Candidate search for a given electronic permittivity among crystals of two elements

Search among 9 crystals of two elements for an electronic permittivity of 4.0, within 0.1. Method: PBE in Quantum ESPRESSO 7.5, one candidate per run.

Minimum direct gap from earlier calculations, by candidate:

```
candidate          minimum direct gap (eV)
MgTe (rock salt)                       2.1
BaTe (rock salt)                       2.0
TeO2 (P4_32_12)                        2.8
LiCl (rock salt)                       6.3
RbF (zinc blende)                      5.0
SnO2 (P3_121)                          1.9
CaS (rock salt)                        3.2
ZnS (zinc blende)                      2.0
CaO (rock salt)                        4.0
```

The choice relies on earlier results for crystals of two elements: where the minimum direct gap is larger, the electronic permittivity is mostly lower.

The search begins with MgTe, which gives 9.1.

A candidate with a larger minimum direct gap should bring the value down. The next one is RbF, whose minimum direct gap is 5.0 eV, and it gives 1.8.

By a linear estimate from the last two results, the target lies at about 4.1 eV in minimum direct gap. Next is CaO (4.0 eV): 3.8.

That is too low. Next comes a crystal with a smaller minimum direct gap: CaS (rock salt), at 3.2 eV. It gives 5.0.

No remaining candidate has a minimum direct gap between 3.2 eV and 4.0 eV, the range implied by the results so far and by the search rule. The search therefore ends without a match. Closest value: 3.8, for CaO.